This entry records a search over biaxial strain in the (0001) plane for AlGa2InO6 (R3). The target is a density of 5.854 g/cm³, within 0.010 g/cm³, and each run is a PBE calculation in VASP. The available runs cover 0, +1, +2 and +3 % and nothing in between.

At 0 % the result is 6.009 g/cm³.

With the value too high, I used what is known from physics: stretching a crystal usually lowers its density. That pointed me to +1 %, and the run gave 5.932 g/cm³.

The linear estimate from the last two points is +2.0 %. I take +2 % as the nearest available setting. It gives 5.856 g/cm³.

This lies close enough to the target of 5.854 g/cm³, and I stopped after three runs.

I list the runs below in the same order as I carried them out.

<table>
<tr><th>strain (%)</th><th>density (g/cm³)</th></tr>
<tr><td>0</td><td>6.009</td></tr>
<tr><td>1</td><td>5.932</td></tr>
<tr><td>2</td><td>5.856</td></tr>
</table>